Tuning the mean nearest-neighbour distance of ScIn3N4 (Pm-3m) by biaxial strain in the (001) plane

For ScIn3N4 (Pm-3m), we search for the biaxial strain in the (001) plane that gives a mean nearest-neighbour distance of 2.245 Å within 0.005 Å. The runs use MACE-MPA-0+D3(BJ) in MACE. Calculations are available only at -4.5, -3, -1.5 and 0 %.

A first run at 0 % yields 2.313 Å. So far the value is too high. The next setting is −3 %, chosen because stretching a crystal usually moves its atoms apart. It gives 2.243 Å. The run at −3 % gives 2.243 Å and meets the target.